This part looks for the pressure that gives Nb2Pb4O9 (P-3m1) a lattice parameter a of 5.813 Å, within 0.008 Å. All runs use r2SCAN in VASP. The settings we can compute are limited to 0, 2, 4 and 8 GPa.

At 0 GPa, the first run gives 5.829 Å. So far the result is too high. We know that pressure usually shortens the lattice parameters, and that points the search toward 4 GPa. The run with 4 GPa gave 5.757 Å.

With the target between the values at 0 GPa and 4 GPa, a run at 2 GPa, which sits between them, is the obvious next step. It gives 5.791 Å. Neither 0 GPa nor 2 GPa gets within the tolerance of the target, although 5.813 Å sits between their results and the two settings are neighbours. The closer result belongs to 0 GPa, at 5.829 Å. Drawing a straight line between the two results, the target would be reached at about 0.8 GPa.

Below is the full list of runs described so far, in the order in which they were made.

```
pressure (GPa)  a (Å)
0               5.829
4               5.757
2               5.791
```